BaO2 (I4/mmm): which biaxial strain in the (110) plane gives a minimum direct gap of 3.91 eV, to within 0.01 eV? Calculations with HSE06@PBE in GPAW should answer this. Geometries: taken from a prior relaxation with PBE. We are restricted to -2, -1, 0, +1 and +2 %. Any other setting cannot be run.

Began at 0 % and got 3.97 eV.
The value is too high, but a single run gives no direction. Tried -2 % next and got 3.91 eV.
This is close enough to 3.91 eV, so the search ends here, after two runs.